Goal: among 16 crystals with the zinc-blende structure, one with a lattice parameter a of 5.601 Å, within 0.080 Å. The lattice parameter a is calculated per candidate with optB88-vdW in CP2K.

For guidance we use the mean atomic mass, which is known for all candidates:

```
candidate  mean atomic mass (u)
HgTe                     164.09
InP                       72.90
InSb                     118.29
NbN                       53.46
SiGe                      50.36
SiC                       20.05
SnO                       67.35
InN                       64.41
AlP                       28.98
TaN                       97.48
TiGe                      60.25
PdTe                     117.01
TaC                       96.48
CdTe                     120.00
GeS                       52.34
ZnTe                      96.49
```

Earlier results for crystals with the zinc-blende structure suggest a rule. Those with a higher mean atomic mass mostly show a larger lattice parameter a, and this steers the choice.

Starting with TiGe, we get 5.854 Å.

This is too high, so the next candidate has a lower mean atomic mass: SiGe, with 50.36 u. It gives 5.619 Å.

This crystal meets the target of 5.601 Å, and the search stops here.